# Which biaxial strain in the (11-20) plane gives Y2ZnO4 (R3m) the wanted volume per atom

Target: a volume per atom of 14.227 Å³ ± 0.030 Å³ for Y2ZnO4 (R3m), by adjusting the biaxial strain in the (11-20) plane. Calculations: PBE, CP2K. Only the settings -4.5, -3, -1.5 and 0 % are available for runs.

The first run, at -3 %, gives 14.392 Å³. Stretching a crystal usually gives it more volume. With the value so far too high, the search continues at -4.5 %, which yields 14.220 Å³. This meets the target of 14.227 Å³ within tolerance, and the search ends after two runs in total.